**Finding the share of B replaced by Al that gives BN (zinc blende) a chosen mean nearest-neighbour distance**

Let's find the share of B replaced by Al at which the mean nearest-neighbour distance of BN (zinc blende) hits 1.56 Å, within 0.02 Å. We use VASP 6.6.1 with TPSS for each run. The settings we can run are 0, 25, 50, 75 and 100 %, and those are the only ones available to us.

At 75 %, our first calculation comes out at 1.74 Å. That is too high, and from one run we can't tell which way to go. So we try 100 % as well, which gives 1.90 Å. Putting a straight line through the last two results puts the target at roughly 47 %. The closest setting is 50 %, and there we get 1.70 Å. A straight line through the two most recent points crosses the target at about 15 %. Running at the nearest setting, 25 %, gives 1.65 Å. The direction was right, the step was too small. So we continue to 0 % and get 1.57 Å. That is within the tolerance of the target, so the search ends here.

To keep track, this is the full list of runs, in the order they were done.

```json
[
  {"share replaced (%)": 75, "mean nearest-neighbour distance (Å)": 1.74},
  {"share replaced (%)": 100, "mean nearest-neighbour distance (Å)": 1.90},
  {"share replaced (%)": 50, "mean nearest-neighbour distance (Å)": 1.70},
  {"share replaced (%)": 25, "mean nearest-neighbour distance (Å)": 1.65},
  {"share replaced (%)": 0, "mean nearest-neighbour distance (Å)": 1.57}
]
```